Search over biaxial strain in the (100) plane for a wanted volume per atom of LuNbSi2O8 (I-4m2)

The question was which biaxial strain in the (100) plane gave LuNbSi2O8 (I-4m2) a volume per atom of 10.913 Å³, within 0.030 Å³. It was answered with calculations using PBEsol in VASP. The workflow allowed runs at 0, +1.2, +2.4 and +3.6 % and at no other settings.

At 0 %, the first run gave 10.731 Å³. At this point the result was too low. It is known that stretching a crystal usually gives it more volume. The search therefore moved to +2.4 %, which gave 11.120 Å³.

A linear estimate from the last two runs put the target at about +1.1 %, so the next run was made at the nearest available setting, +1.2 %. It gave 10.925 Å³. This was within the tolerance of the target, and the search ended after three runs.